Finding the thickness of a film with (110) faces that gives CdSe (zinc blende) a target electron affinity

This search looks for the thickness of a film with (110) faces that brings the electron affinity of CdSe (zinc blende) to 4.0 eV within 0.1 eV, using GPAW 26.7.0 with HSE06@PBE. We started from structures that had been relaxed with PBE. You can choose from 6.6, 8.8, 11 and 13.2 Å. Other settings cannot be run.

To begin, we calculate at 11 Å. The result is 4.3 eV. Too high so far. A second run at 8.8 Å will show which direction to take, and it gives 4.2 eV. That moved in the right direction, though not far enough. The next run is at 6.6 Å, further on, and gives 4.0 eV. Since the value is within the tolerance, the workflow stops at this point.

All runs are summarised in the following table, kept in the order in which they ran.

| thickness (Å) | electron affinity (eV) |
|---|---|
| 11 | 4.3 |
| 8.8 | 4.2 |
| 6.6 | 4.0 |